Screening crystals that contain niobium for a target formation energy

Question: which of 14 crystals that contain niobium reaches a formation energy of -1.97 eV/atom, to within 0.09 eV/atom? Candidates are run one after another with PBEsol in Quantum ESPRESSO.

The candidates and their known values of mean atomic mass are listed below.

```
candidate,mean atomic mass (u)
MgNb2O6 (P4_2/mnm),34.0
Nb4CN3 (Cmmm),53.2
NbWC2 (P-6m2),75.2
Zr2Nb3N5 (I4/mmm),53.1
Sr2ScNbO6 (Pmm2),40.9
NbSbO4 (P4/mmm),46.4
NbMo2CN2 (Pm),54.1
Li2TaNbO6 (Amm2),38.4
TiNbMo2N4 (Cm),48.6
HfNb2CrC4 (R3m),58.0
CsLiNb2S6 (R32),51.8
Nb3Al2WC2 (P3m1),67.6
ZrHf2NbSe8 (P-4m2),97.7
Zr2TiNbSi4 (Pmmm),54.4
```

For crystals that contain niobium, earlier results point to a rule: a higher mean atomic mass usually means a higher formation energy. That guides the choice of candidates.

First up is Sr2ScNbO6. Its formation energy comes out at -3.18 eV/atom. Too low. We move to a higher mean atomic mass and try Nb3Al2WC2 (67.6 u), which gives -0.47 eV/atom. A straight line through the last two results puts the target at a mean atomic mass of about 52.8 u. Of the crystals left, Zr2Nb3N5 comes nearest (53.1 u) and gives -1.50 eV/atom. A linear estimate from the last two results points to a mean atomic mass of about 46.5 u. The closest remaining candidate is NbSbO4, at 46.4 u, and it gives -1.91 eV/atom. That matches the target of -1.97 eV/atom, so the search ends here.